Finding the strain along [11-20] under uniaxial stress that gives Ge (P6_3/mmc) a target mean nearest-neighbour distance

The question is at which strain along [11-20] under uniaxial stress the mean nearest-neighbour distance of Ge (P6_3/mmc) reaches 2.4507 Å, within 0.0001 Å. I answered it with PBEsol calculations in VASP 6.6.1. You can't pick an arbitrary value here. Runs are possible only at -1, -0.5, 0, +0.5 and +1 %.

The run at -1 % is the starting point, and it yields 2.4420 Å.

The value so far is too low. Since stretching a crystal usually moves its atoms apart, the next setting to try is 0 %, and that gives 2.4507 Å. That meets the target within the tolerance, and the search ends here.